Maximum zone-centre phonon frequency without LO shift of Sc3InN4 (C2/m) as a function of biaxial strain in the (001) plane

Using PBE in VASP 6.6.1, runs at several settings of the biaxial strain in the (001) plane are made until the maximum zone-centre phonon frequency without LO shift of Sc3InN4 (C2/m) lies within 0.80 cm⁻¹ of 583.84 cm⁻¹. Calculations are available only at 0, +0.75, +1.5 and +2.25 %.

A first calculation at +2.25 % gives 579.79 cm⁻¹. The first run sat at the limit of the available settings and fell short of the target. The next run, with +1.5 %, gives 583.56 cm⁻¹. The result lies within the tolerance, so the search stops here.